For 11 crystals that contain chromium, PBE calculations in CP2K determine the formation energy one crystal at a time until one matches -1.4110 eV/atom within 0.0600 eV/atom.

Earlier calculations give the mean nearest-neighbour distance of each candidate, listed below.

| candidate | structure | mean nearest-neighbour distance (Å) |
|---|---|---|
| Cr2AgBiO8 | I-4 | 1.8120 |
| LaCrGe3 | P6_3/mmc | 2.6535 |
| CrW4 | R-3m | 2.6909 |
| CrReS6 | P4/m | 2.1799 |
| TaVCrC | P-3m1 | 2.2247 |
| Cr2GaC | P6_3/mmc | 2.1395 |
| Ta2CrC3 | Immm | 2.1673 |
| ZrCrN2 | P-6m2 | 2.1374 |
| KCrAs2O7 | C2 | 1.8400 |
| TaCrWC | P-6m2 | 2.2871 |
| TaCr5N6 | C2/m | 2.0266 |

Among crystals that contain chromium, a larger mean nearest-neighbour distance mostly goes with a higher formation energy, according to earlier results. The search uses this to pick candidates. First, we calculate TaCr5N6 and obtain -0.6201 eV/atom. Since the value is too high, we move to a smaller mean nearest-neighbour distance and calculate Cr2AgBiO8 (1.8120 Å), which yields -1.3960 eV/atom. That matches the target of -1.4110 eV/atom within the tolerance, and the search ends after two runs.